The aim was to find, among 11 crystals that contain bismuth, a crystal with a mean nearest-neighbour distance of 3.5196 Å within 0.0400 Å. Calculations used r2SCAN+SOC in the unnamed code, one candidate after another. Below, the candidates are listed with their known mean atomic mass.

| candidate | structure | mean atomic mass (u) |
|---|---|---|
| NiBi | NiAs type | 133.8 |
| Ga3InBBi5 | R3m | 138.0 |
| Al2InBiAs2 | P3m1 | 87.9 |
| PbBi | P4/mmm | 208.1 |
| BiO2 | C2/c | 80.3 |
| Li2NbBiO6 | P4/m | 41.2 |
| AgPtBi2 | P-3m1 | 180.2 |
| Sr3BiN | Pm-3m | 97.2 |
| Lu2BiN | P4/nmm | 143.2 |
| LaPdBiSb | P4/nmm | 144.0 |
| SrBiBrO2 | Cmcm | 81.7 |

Among crystals that contain bismuth, a higher mean atomic mass mostly goes with a larger mean nearest-neighbour distance, according to earlier results. This trend guided the search. We began with BiO2, which gives 2.1111 Å. To raise the result, we chose AgPtBi2, whose mean atomic mass is higher (180.2 u). This gives 2.8544 Å. The value is too low. The next candidate, PbBi, has a higher mean atomic mass of 208.1 u and gives 3.5302 Å. Its value matches 3.5196 Å within the tolerance, so this crystal is the one we looked for.